We ask at which share of Ag replaced by Al the density of TaCo2Ag (P4/mmm) reaches 10.690 g/cm³ within 0.100 g/cm³, and answer this with PET-OMat-S calculations in UPET. We compute this quantity only at 0, 25, 50, 75 and 100 %.

A first calculation at 100 % gives 10.210 g/cm³.

The search starts at one end of the range, where the value turns out too low. The remaining settings all lie on one side, and the run with 75 % returns 10.752 g/cm³. This run satisfies the tolerance and completes the search.